Our aim is a volume per atom of 13.90 Å³ for LaTaO4 (Cmc2_1), within 0.02 Å³, by choosing the biaxial strain in the (001) plane. We find the right setting through MACE-MPA-0 calculations done with MACE 0.3.16. Calculations can be run only at the settings -3.6, -2.4, -1.2 and 0 %.

At 0 %, the first calculation yields 14.07 Å³. The result is too high. Physics helps with the next choice here: stretching a crystal usually gives it more volume. Following this, we move to -2.4 %, which gives 13.76 Å³. Fitting a straight line to the last two points, we expect the target at roughly -1.3 %. The closest available choice, -1.2 %, yields 13.90 Å³. This is within the tolerance, so the search ends here.